**Dependence of the minimum direct gap of BP (zinc blende) on biaxial strain in the (111) plane**

At which biaxial strain in the (111) plane does the minimum direct gap of BP (zinc blende) come to 3.051 eV, within 0.050 eV? We answer this with SOGGA calculations in VASP. Calculations are available only at -3.6, -2.4, -1.2 and 0 %.

Starting at 0 %, we obtain 3.336 eV. At the extreme setting the first result was too high, which leaves settings on one side only. The next run, at −2.4 %, gave 2.913 eV. A straight line through the two most recent points meets the target near −1.6 %. The run at −1.2 %, the nearest possible setting, yields 3.141 eV. The search ends unsuccessfully: −2.4 % and −1.2 % are neighbours whose results enclose 3.051 eV, yet both miss the tolerance. Interpolating linearly gives about −1.7 %. Of the two, −1.2 % is closer, at 3.141 eV.